### A survey of crystals of space group C2/m in pursuit of a target maximum zone-centre phonon frequency without LO shift

Among 10 crystals of space group C2/m, the search is for a crystal with a maximum zone-centre phonon frequency without LO shift of 216.49 cm⁻¹, allowing 20.00 cm⁻¹. Each candidate's maximum zone-centre phonon frequency without LO shift is computed in turn with MACE-MPA-0 in MACE 0.3.16. Each candidate's volume per atom is known from earlier work of this kind and is shown in the following table.

```
candidate    volume per atom (Å³)
Sr2TaAlS6                   21.89
NaNiO2                      10.28
Pd5Si3Ge2                   16.07
Ni3Sn2Sb2                   18.68
ZrTaCo4Si4                  12.97
LaMg2TaO6                   13.87
Ta6WC7                      11.08
Al4SiO8                      9.80
BaSc2ZrS4                   22.30
Ta2Co3NiRu2                 13.21
```

For crystals of space group C2/m, earlier work suggests a general tendency: where the volume per atom is larger, the maximum zone-centre phonon frequency without LO shift is mostly lower. The search makes use of this.

Calculated first, Pd5Si3Ge2 has a maximum zone-centre phonon frequency without LO shift of 352.24 cm⁻¹.

The last result lies above the target, which points to a crystal with a larger volume per atom. Ni3Sn2Sb2, at 18.68 Å³, produces 219.57 cm⁻¹.

The result identifies this crystal as the one sought, which concludes the search.